Out of 11 crystals that contain aluminium, we want the one with a minimum direct gap of 1.7 eV, within 0.2 eV. Candidates are calculated in turn with mBJ, using VASP. We used structures already relaxed with PBEsol and did not relax them again. Here is the mean atomic mass of every candidate, which we know beforehand.

| candidate | structure | mean atomic mass (u) |
|---|---|---|
| AlHO2 | Pnnm | 15.00 |
| Al2InP3 | I-4m2 | 43.62 |
| Sc2AlInN4 | Pmm2 | 35.97 |
| AlFe2SbO6 | R3 | 35.64 |
| Al2AsP | Pmn2_1 | 39.96 |
| Al2GaSb3 | Imm2 | 81.49 |
| ScAl2BN4 | Pm | 20.72 |
| AlPO4 | P-42_1m | 20.33 |
| Al2SiSnO6 | R3 | 29.68 |
| AlGa2N3 | P6_3mc | 34.74 |
| ScAl2GaO6 | R3 | 26.46 |

We can use what is known for crystals that contain aluminium. In earlier results, those with a higher mean atomic mass mostly had a smaller minimum direct gap, so that is how we pick. First up is AlPO4, which gives 5.1 eV. That is too high, so the next pick has a higher mean atomic mass: Al2InP3, at 43.62 u. It gives 2.6 eV. Since that is too high, we choose Al2GaSb3, with a higher mean atomic mass of 81.49 u, and obtain 1.6 eV. That is close enough to 1.7 eV. This crystal is the answer, and the search took three runs.